**Screening of films that contain phosphorus by ionisation energy**

Sought: a crystal among 11 films that contain phosphorus whose ionisation energy is 5.01 eV, within 0.04 eV. The ionisation energy is obtained with PBE in VASP 6.6.1, for one candidate at a time.

Values of the band gap from earlier calculations are given below for all candidates.

| candidate | crystal structure | film | band gap (eV) |
|---|---|---|---|
| GaIn2SbP2(11-20) | P3m1 | 6.4 Å | 0.54 |
| Ga2AsP(100) | – | 8 Å, As at the surface | 1.57 |
| Al4Bi2SbP(11-20) | P3m1 | 8.7 Å | 0.97 |
| AlIn2AsP2(11-20) | P3m1 | 10.4 Å | 1.12 |
| AlIn2P3(11-20) | P3m1 | 4.1 Å | 2.01 |
| ScPO4(100) | I-4 | 11.4 Å | 2.74 |
| Mg4PBr5(10-10) | P-62m | 13.6 Å | 2.20 |
| AlGa2As2P(010) | Imm2 | 8.0 Å | 1.12 |
| In3SbAsP(100) | Imm2 | 6.6 Å | 0.26 |
| Ga4In2AsP4N(100) | – | 8 Å, N at the surface | 0.96 |
| Al2Ga2PN3(11-20) | P3m1 | 6.6 Å | 1.25 |

In the earlier results for films that contain phosphorus, the ionisation energy was mostly higher for crystals whose band gap is larger. This trend guided the order in which candidates were examined.

For the first candidate, AlIn2P3(11-20), a value of 5.63 eV is found.

With the result too high, AlIn2AsP2(11-20) is taken next, as its band gap of 1.12 eV is smaller. It gives 5.26 eV.

A straight line through the last two results puts the target at a band gap of about 0.52 eV. Of the remaining candidates, GaIn2SbP2(11-20) comes closest (0.54 eV), and it gives 5.02 eV.

The target of 5.01 eV is matched within the tolerance by this crystal, and the search was closed after three runs.